## Screening crystals of the NiAs type for a target volume per atom

The aim is to identify which of 10 crystals of the NiAs type has a volume per atom of 8.4 Å³, within 0.4 Å³. The volume per atom is calculated for one candidate at a time, using PBEsol in VASP.

The known values of mean atomic mass for the candidates are given below.

```
candidate  mean atomic mass (u)
FeSe                      67.41
NbRu                      96.99
InI                      120.86
CoAg                      83.40
NiSi                      43.39
PtBi                     202.03
ZnPt                     130.23
CoSe                      68.95
VN                        32.47
LiAu                     101.95
```

Previous calculations on crystals of the NiAs type show a tendency for the volume per atom to be larger when the mean atomic mass is higher. This tendency informs the choice of the next candidate.

The first calculation is carried out for LiAu and yields a volume per atom of 18.0 Å³.

As the result is too high, a candidate with a lower mean atomic mass is taken next. For NiSi (43.39 u), the calculation gives 12.4 Å³.

The value lies above the target. The search therefore moves to VN, whose mean atomic mass of 32.47 u is lower, and obtains 8.4 Å³.

This is the crystal that was sought, and the search concludes here.